At which thickness of a film with (010) faces does the mean nearest-neighbour distance of MgZn2O3 (Imm2) reach 1.911 Å, within 0.003 Å? Calculations with MACE-MPA-0 in MACE can answer this. Runs were possible at a fixed set of settings only. These were 4.8, 9.7, 14.5 and 19.4 Å.

A first calculation at 9.7 Å gives 1.952 Å. That is too high. One run does not show which way to go, so we try 14.5 Å. It gives 1.965 Å. Wrong direction. We switch to 4.8 Å and get 1.913 Å. The value is within the tolerance. No further runs are needed.